Among 9 crystals that contain copper, we are looking for one with a density of states near the Fermi level of 0.340 states/eV per atom, within 0.010 states/eV per atom. We compute the density of states near the Fermi level for one crystal after another, using rSCAN in Quantum ESPRESSO 7.5. We took the structures as relaxed with PBEsol and did not relax them again.

To guide the choice we have the mean atomic mass for all candidates, as listed here.

```
candidate    structure  mean atomic mass (u)
Ca2CuO3           Immm                 31.95
Al3Cu            P-3m1                 36.12
Al3Cu       Cu3Au type                 36.12
CdCuO2            P3m1                 51.99
Mg2CuO3           Immm                 26.69
La2CuAgSi2       P-6m2                 84.23
Cu2AgAu           Pmm2                107.98
Al3Cu           P4/mmm                 36.12
Al4Ni4CuIr          Cm                 59.85
```

We can use a trend from earlier results: among crystals that contain copper, the mean atomic mass and the density of states near the Fermi level mostly rise together. So when the density of states near the Fermi level should be higher, we pick a candidate whose mean atomic mass is higher.

We start with Al4Ni4CuIr, and its density of states near the Fermi level comes out as 0.392 states/eV per atom. The result exceeds the target, so a lower mean atomic mass is needed. CdCuO2 has 51.99 u and gives 0.433 states/eV per atom. That went the wrong way: CdCuO2 took us away from the target. The mean atomic mass is only a rough guide. To bring the value down, a lower mean atomic mass was needed. Ca2CuO3, at 31.95 u, was calculated and returned 0.112 states/eV per atom. With the value below the target, Al3Cu (Cu3Au type) is tried next for its higher mean atomic mass of 36.12 u. The result is 0.335 states/eV per atom. So this crystal is the one we wanted, and we are done.